## The volume per atom of crystals of space group Pmm2 and a search for a target value

Using MACE 0.3.16 with MACE-MPA-0, the volume per atom is calculated for one candidate at a time, to find which of 13 crystals of space group Pmm2 has a value of 13.89 Å³, within 0.70 Å³. Each candidate's mean atomic mass is known in advance and appears in the table below.

```
candidate	mean atomic mass (u)
Sc2ZrAs2SeS	63.1
Sc3Ge2BiTe4Se4	94.0
MnCoNi5Pd	64.2
HfSi2GeO8	36.3
Sc3GaN4	32.6
Sr2ScTaO6	49.7
Sc2AlAuGe2	76.5
SrZr2SnO6	48.5
Sc2GeTe2Se2	82.2
Ta3Zn	152.1
HfNbPb2O6	78.2
Hf3TiO8	59.3
RbCd3HgAs3	106.0
```

The choice of candidates was guided by a trend seen in earlier results for crystals of space group Pmm2: those with a higher mean atomic mass mostly have a larger volume per atom.

The first candidate is Ta3Zn, and its volume per atom comes out as 17.26 Å³.

The result lies above the target, so RbCd3HgAs3 is tried next, as its mean atomic mass is lower (106.0 u). It gives 28.26 Å³.

Here the rule of thumb fails, because the result for RbCd3HgAs3 moved away from the target. The mean atomic mass alone does not decide the outcome, so the search continues. Since the result is above the target, a crystal with a lower mean atomic mass is chosen next. This is HfSi2GeO8, whose mean atomic mass is 36.3 u, and it gives 9.56 Å³.

A straight line through the two latest results points to a mean atomic mass near 52.4 u. The remaining candidate closest to this is Sr2ScTaO6 (49.7 u). The calculation yields 13.76 Å³.

This result is close enough to the target of 13.89 Å³, so the search ends with this crystal after four runs.